**Choice of biaxial strain in the (001) plane for a target mean nearest-neighbour distance of AlGa3O6 (Cm)**

Target: a mean nearest-neighbour distance of 1.8937 Å for AlGa3O6 (Cm), within 0.0007 Å. The biaxial strain in the (001) plane is varied, and each run is calculated with GFN1-xTB in tblite. Runs can be made at 0, +1, +2 and +3 % and at no other settings.

The run at 0 % comes first and gives 1.8844 Å.

As the value is too low and stretching a crystal usually moves its atoms apart, the next run uses +2 %. The result is 1.8940 Å.

With the target of 1.8937 Å met within tolerance, no further run is needed. The search took two runs.

Exactly 1.8937 Å corresponds, by interpolation, to about +1.94 %.